Finding a specified longitudinal speed of sound among crystals that contain iron

The question is which of 10 crystals that contain iron has a longitudinal speed of sound of 6.35 km/s, within 0.10 km/s. We calculate the longitudinal speed of sound for one candidate at a time, with PBE in GPAW.

For every candidate, the mean atomic mass is known beforehand. It is given in the following table.

| candidate | structure | mean atomic mass (u) |
|---|---|---|
| FeCo | CsCl type | 57 |
| FeCu3 | Cu3Au type | 62 |
| TaFeSb | half-Heusler | 120 |
| Fe3Si | Fm-3m | 49 |
| FeSi2 | P4/mmm | 37 |
| FeCoB2 | Amm2 | 34 |
| VAlFe2 | Heusler | 47 |
| FeNi3 | Cu3Au type | 58 |
| FeRh | CsCl type | 79 |
| FeCo3 | Cu3Au type | 58 |

Earlier results for crystals that contain iron show that those with a higher mean atomic mass mostly have a lower longitudinal speed of sound. This guides the choice of the next candidate.

The first calculation, for TaFeSb, gives 5.12 km/s.

Too low. The next candidate should have a lower mean atomic mass, so we take FeCu3, whose mean atomic mass is 62 u. Result: 4.53 km/s.

The result for FeCu3 moved away from the target, against the rule of thumb. So the mean atomic mass is not all that counts. We continue the search. Since we are below the target, we move to a lower mean atomic mass. FeCoB2, at 34 u, gives 8.30 km/s.

The result is above the target. We therefore choose a candidate with a higher mean atomic mass, namely FeNi3 (58 u), and obtain 6.17 km/s.

Joining the two latest results by a straight line, we expect the target near a mean atomic mass of 56 u. We take FeCo, whose mean atomic mass of 57 u is nearest, and obtain 6.31 km/s.

Hence this crystal is the one we set out to find, and the search ends.